### Adjusting biaxial strain in the (100) plane to set the volume per atom of Cs2CdPbBr6 (P4/mmm)

For Cs2CdPbBr6 (P4/mmm), the biaxial strain in the (100) plane giving a volume per atom of 37.3 Å³, within 0.1 Å³, was sought. The runs used r2SCAN in VASP. Runs were available for -1.5, 0, +1.5 and +3 %, and only for these.

The run at 0 % came first and yielded 38.2 Å³.

The value so far was too high. Because stretching a crystal usually gives it more volume, the next run used -1.5 %, which gave 37.3 Å³. The result lay within the tolerance of the target, so no further runs were made.